For SiC (zinc blende), the goal is a lattice parameter a of 5.52 Å, with a tolerance of 0.06 Å. The setting to vary is the share of C replaced by Ge, and each run is a PBEsol calculation in VASP. The available runs cover 0, 25, 75 and 100 % and nothing in between.

The search opens at 75 %, where the result is 5.23 Å.

The value is below the target. One point gives no direction, so we try 0 % next and get 4.36 Å.

A straight line through the last two runs reaches the target at about 100 %. The nearest available setting is 100 %, which gives 5.54 Å.

With the target reached within the tolerance, no further runs are needed. In total the search took three runs.